# Screening of single layers for a given ionisation energy

The question is which of 17 single layers has an ionisation energy of 5.731 eV, within 0.090 eV. The ionisation energy is calculated for one candidate at a time with PBEsol+D3 in GPAW 26.7.0. The underlying structures are those obtained from an earlier relaxation with PBE+D3(BJ). Earlier calculations provide the band gap for every candidate. These values are given in the following table.

| candidate | band gap (eV) |
|---|---|
| InBiSe3 | 0.577 |
| InTe | 1.556 |
| Bi2Sb4Te9 | 0.826 |
| BiSbI6 | 2.286 |
| Mg2H2O3 | 2.800 |
| SiS2 | 3.171 |
| CdHgBr4 | 2.253 |
| Sb2S3 | 1.286 |
| GeSn2Se6 | 0.474 |
| SnS2 | 1.529 |
| Sb2Se3 | 0.789 |
| SnPbI4 | 2.110 |
| InBr3 | 2.877 |
| Bi2Se3 | 0.837 |
| Mg2SnBr6 | 2.833 |
| GeS2 | 1.392 |
| InClO | 2.631 |

For single layers, the ionisation energy is mostly higher where the band gap is larger, according to earlier results. This relation informs the selection.

The first candidate is BiSbI6, with a calculated ionisation energy of 6.003 eV. To bring the result down, a candidate with a smaller band gap is needed. The next calculation is for SnPbI4, with a band gap of 2.110 eV, and gives 5.970 eV. The straight line defined by the two most recent results reaches the target at a band gap near 0.835 eV. Accordingly, Bi2Se3 is calculated next, its band gap of 0.837 eV being the closest among those left. The result is 5.946 eV. This is above the target, so a crystal with a smaller band gap is taken next. The choice is InBiSe3, whose band gap is 0.577 eV, and it gives 5.720 eV. This satisfies the tolerance, so the crystal is the one sought. The search required four runs in total.